Task: search 13 crystals of three elements for a maximum zone-centre phonon frequency without LO shift of 787.12 cm⁻¹ within 30.00 cm⁻¹, running PET-OMat-S+D3(BJ) in UPET for one candidate at a time. From earlier calculations, the candidates have the following values of bulk modulus.

```
candidate  structure  bulk modulus (GPa)
WSnO5             C2               129.2
TiGeTe6         C2/m                27.6
Ge3Sn3N8        Imm2               186.3
As2Te2S         R-3m                46.5
Sb6Te8S         C2/m                25.6
Y2Sc3N5       I4/mmm               179.8
Mg6TeS5           C2                54.7
WMo3S8          Imm2                60.2
Zn2HgS3          R3m                68.1
PbBi6Se10       R-3m                39.5
Zn3HgSe4        P3m1                57.1
Cd4SnS6           Cc                37.1
BiSb3Te6          Pm                30.0
```

Earlier results for crystals of three elements show that a higher bulk modulus mostly goes with a higher maximum zone-centre phonon frequency without LO shift. This guides the choice.

1. The first candidate is Cd4SnS6, with a maximum zone-centre phonon frequency without LO shift of 394.96 cm⁻¹.
2. To bring the value up, we choose a higher bulk modulus. Y2Sc3N5 has 179.8 GPa and gives 642.44 cm⁻¹.
3. Since the value is too low, Ge3Sn3N8 follows, its bulk modulus being higher at 186.3 GPa. It yields 805.33 cm⁻¹.

This is the crystal sought, found after three runs.